Finding the share of Ga replaced by In that gives GaAs (zinc blende) a chosen bulk modulus

Calculations with PBE in GPAW 26.7.0 are used to answer one question: at which share of Ga replaced by In does GaAs (zinc blende) reach a bulk modulus of 55 GPa, within 1 GPa? Only a fixed set of settings can be run: 0, 25, 50, 75 and 100 %.

The search begins at 100 %, and this run gives 50 GPa.

The opening run, at one extreme of the settings, fell short of the target. Because of this, only settings on one side are left. We try 75 % next and obtain 52 GPa.

We moved in the right direction, but not far enough. So we continue to 50 %, which gives 55 GPa.

This is within the tolerance of the target, so the search ends after three runs.

Here are all the runs from this text, set out in order. The first row is the first run made.

```
share replaced (%),bulk modulus (GPa)
100,50
75,52
50,55
```